# Tuning the volume per atom of Zn6TeSe3S2 (Cm) by strain along [010] under uniaxial stress

The aim was to find the strain along [010] under uniaxial stress that brings the volume per atom of Zn6TeSe3S2 (Cm) to 22.80 Å³, within 0.01 Å³. I calculated it with Stillinger-Weber in LAMMPS. I can only run the calculation at the following settings: -3.6, -2.4, -1.2 and 0 %.

I started at -2.4 %, which gives 22.62 Å³. So far the value is too low. Since stretching a crystal usually gives it more volume, I moved to -1.2 %, which gives 22.71 Å³. The linear estimate from the last two runs is about 0.0 %. I used 0 %, the nearest setting available, and it gives 22.80 Å³. That result lies close enough to the target of 22.80 Å³, and the search stops after three runs.

The table below lists all runs described above, in the order in which I made them.

| strain (%) | volume per atom (Å³) |
|---|---|
| -2.4 | 22.62 |
| -1.2 | 22.71 |
| 0 | 22.80 |